Problem: determine the biaxial strain in the (11-20) plane that gives NiBi (NiAs type) an in-plane stress of -2.23 GPa ± 0.20 GPa. Method: MACE-MPA-0, as run in MACE 0.3.16. The setting can take only the values -1.6, -0.8, +0.8 and +1.6 %, and each run uses one of these.

The search starts at +0.8 %. The result there is 1.05 GPa. Result so far: too high. Physical basis for the next step: more stretching needs more tensile stress. Next setting: -1.6 %, giving -2.36 GPa. The result lies within the tolerance of the target value, and the search stops after two runs. Interpolation between the calculated points puts exactly -2.23 GPa near -1.509 %.